The task: find the share of Si replaced by C that gives Si (diamond) a maximum zone-centre vibration frequency of 503.6 cm⁻¹, within 40.0 cm⁻¹. We calculate with PBE in Quantum ESPRESSO. Only a fixed set of settings is available: 0, 37.5, 87.5 and 100 %.

We begin with 37.5 %. This gives 635.2 cm⁻¹. The value is too high. One run does not show which way to go, so we try 100 %. It gives 1294.9 cm⁻¹. The last step goes the wrong way. We turn to 0 %, on the other side. It gives 503.1 cm⁻¹. The result is within the tolerance, so no further run is needed.